Suppose we need the minimum direct gap of HgSe (zinc blende) to be 1.42 eV, to within 0.04 eV. At which thickness of a film with (110) faces does that happen? Calculations with HSE06 in VASP 6.6.1 can tell us. Before these calculations, the crystal structures had been relaxed with r2SCAN. For this question, the allowed settings are 4.3, 6.5, 8.7 and 10.9 Å. A run at any other setting is not possible.

The first calculation, at 10.9 Å, gives 0.99 eV.

With the first run at the end of the range and its value too low, the settings on one side are all that is left. The run with 6.5 Å gives 1.42 eV.

Here the result matches the target of 1.42 eV within the tolerance, and the search ends.